Which biaxial strain in the (001) plane gives TaNbV2O10 (Amm2) the volume per atom we want

What biaxial strain in the (001) plane puts the volume per atom of TaNbV2O10 (Amm2) at 16.092 Å³? Within 0.040 Å³ is good enough. We try settings one by one with PBE in Quantum ESPRESSO. Runs are possible at 0, +1, +2 and +3 %. That's the full list.

We start at 0 %. That gives 15.877 Å³. So far the value is too low. We know that stretching a crystal usually gives it more volume. So the next setting is +1 %. It gives 16.108 Å³. That is inside the tolerance. We end the search after two runs.